An ionisation energy of 4.328 eV, within 0.100 eV, is sought among 10 films that contain cadmium. Candidates are calculated one after another with PBEsol in VASP 6.6.1. Earlier calculations give the band gap of each candidate. The table below lists them.

| candidate | crystal structure | film | band gap (eV) |
|---|---|---|---|
| CaCd2Sb2(10-11) | P-3m1 | 10.6 Å | 0.5 |
| MgCdSeS(11-20) | P3m1 | 6.2 Å | 2.3 |
| KCdSb(100) | P4/nmm | 11.9 Å | 0.2 |
| K2ZnCdBi2(11-20) | P-6m2 | 4.8 Å | 1.0 |
| Zn2CdO3(010) | Imm2 | 15.0 Å | 0.6 |
| CdTiO3(10-11) | R-3 | 17.3 Å | 2.8 |
| Zn4CdSeS4(11-20) | R3m | 7.8 Å | 2.1 |
| CdHg2Te3(010) | Imm2 | 13.8 Å | 0.6 |
| CdSnO3(001) | Pnma | 8.2 Å | 0.8 |
| ZnCdAsI(11-20) | R3m | 4.4 Å | 2.3 |

Earlier results for films that contain cadmium suggest a rule. A larger band gap mostly comes with a higher ionisation energy. Candidates were chosen with this in mind. The first calculation, for Zn2CdO3(010), gives 6.120 eV. This exceeds the target. KCdSb(100) is chosen next, since its band gap of 0.2 eV is smaller. The result is 3.337 eV. From the last two results, a linear estimate gives a band gap of about 0.3 eV. The next candidate is CaCd2Sb2(10-11), with 0.5 eV. It gives 4.358 eV. This crystal is therefore the one sought.